The aim was to find the biaxial strain in the (100) plane for which GaAlN2 (Cm) has an in-plane stress of -3.6 GPa, to a tolerance of 0.7 GPa. Calculations were carried out with PET-OMat-S in UPET. Runs are available at -2, -1, +1 and +2 % and at no other settings.

We began at +1 %, which yielded 3.6 GPa. It is known that more stretching needs more tensile stress. With the current value too high, the search moved to -2 %, where the result was -7.6 GPa. A straight line through the last two points reaches the target at about -0.9 %. The nearest available setting is -1 %, which gave -3.7 GPa. The result is within the tolerance, and no further runs were needed. In total the search took three runs.

The table below lists all runs described above in the order in which they were carried out.

\begin{tabular}{lr}
\hline
strain (\%) & in-plane stress (GPa) \\
\hline
1 & 3.6 \\
-2 & -7.6 \\
-1 & -3.7 \\
\hline
\end{tabular}